# Which biaxial strain in the (001) plane puts the density of In7Sb3As3P (Imm2) where we want it

To find the biaxial strain in the (001) plane that brings the density of In7Sb3As3P (Imm2) to 5.44 g/cm³ (within 0.01 g/cm³), I ran a series of PBE calculations with VASP. The choice is limited to -3, -2, -1 and 0 %, so any answer has to be one of those.

Starting at 0 %, the run gives 5.28 g/cm³. At this point the result is too low. The physics helps here: stretching a crystal usually lowers its density. So -2 % is the sensible next step, and it returns 5.39 g/cm³.

Fitting a straight line to the last two runs suggests -2.9 %. The closest setting on offer is -3 %, and the result is 5.44 g/cm³. The result is within the tolerance around the target, which ends the search after three runs.